AlGa2N3 (Cmc2_1): adjusting strain along [010] under uniaxial stress to reach a given mean nearest-neighbour distance

We looked for the strain along [010] under uniaxial stress that brings the mean nearest-neighbour distance of AlGa2N3 (Cmc2_1) to 1.9192 Å (tolerance 0.0006 Å), calculating with PET-OMat-S+D3(BJ) in UPET. We can carry out calculations at 0, +1.2, +2.4 and +3.6 %, and at no other settings.

A first calculation at 0 % yields 1.9080 Å. At this stage the value is too low. Given that stretching a crystal usually moves its atoms apart, the next setting is +2.4 %, at 1.9158 Å. The last two points, joined by a straight line, meet the target at about +3.4 %. We used +3.6 %, the nearest setting, which gives 1.9191 Å. That is within the tolerance of the target, so the search stops here.

The full sequence of runs is set out below in the order in which they were made.

```
strain (%),mean nearest-neighbour distance (Å)
0,1.9080
2.4,1.9158
3.6,1.9191
```